### Finding a target longitudinal speed of sound among crystals that contain titanium

The target is a longitudinal speed of sound of 9.4 km/s, with a tolerance of 0.1 km/s. The candidates are 14 crystals that contain titanium. The longitudinal speed of sound comes from r2SCAN calculations in GPAW 26.7.0, one crystal at a time. The table below gives the known mean atomic mass of every candidate.

```json
[
  {"candidate": "TiIn", "structure": "P4/mmm", "mean atomic mass (u)": 81.3},
  {"candidate": "BaTiS3", "structure": "cubic perovskite", "mean atomic mass (u)": 56.3},
  {"candidate": "TiOsTe", "structure": "half-Heusler", "mean atomic mass (u)": 121.9},
  {"candidate": "TiRuTe", "structure": "half-Heusler", "mean atomic mass (u)": 92.2},
  {"candidate": "TiSiC2", "structure": "P3m1", "mean atomic mass (u)": 25.0},
  {"candidate": "TiSi", "structure": "Cmmm", "mean atomic mass (u)": 38.0},
  {"candidate": "HfTiCl6", "structure": "Fm-3m", "mean atomic mass (u)": 54.9},
  {"candidate": "TiNi3", "structure": "Cu3Au type", "mean atomic mass (u)": 56.0},
  {"candidate": "TiAl", "structure": "P4/mmm", "mean atomic mass (u)": 37.4},
  {"candidate": "TiRu", "structure": "CsCl type", "mean atomic mass (u)": 74.5},
  {"candidate": "NaTiAs", "structure": "P4/nmm", "mean atomic mass (u)": 48.6},
  {"candidate": "HfTiBr6", "structure": "Fm-3m", "mean atomic mass (u)": 88.2},
  {"candidate": "TiGa", "structure": "P4/mmm", "mean atomic mass (u)": 58.8},
  {"candidate": "TiC", "structure": "zinc blende", "mean atomic mass (u)": 29.9}
]
```

Earlier results for crystals that contain titanium show that a higher mean atomic mass mostly goes with a lower longitudinal speed of sound. This guides the choice of candidates.

The search starts with TiRuTe. The result is 5.4 km/s.

Too low. TiSiC2 is chosen next for its lower mean atomic mass of 25.0 u. The result is 9.4 km/s.

This crystal is the match. The search took two runs.